The question here is at which strain along [010] under uniaxial stress the volume per atom of Sr2HfTiO6 (Amm2) reaches 13.38 Å³, within 0.01 Å³. We answer it with SevenNet-0 calculations in SevenNet. The set of settings that can be run is fixed to -3, -2, -1 and 0 %.

Our first setting is 0 %, which gives 13.45 Å³. We know that stretching a crystal usually gives it more volume. With the current value too high, the workflow steps to −2 % and obtains 13.32 Å³. The last two results, joined by a straight line, point to about −1.1 %. Running at the nearest available setting, −1 %, gives 13.39 Å³. That is close enough to 13.38 Å³, and the search ends after three runs.

The runs described above are collected below in the order they were made.

```
strain (%)  volume per atom (Å³)
0                          13.45
−2                         13.32
−1                         13.39
```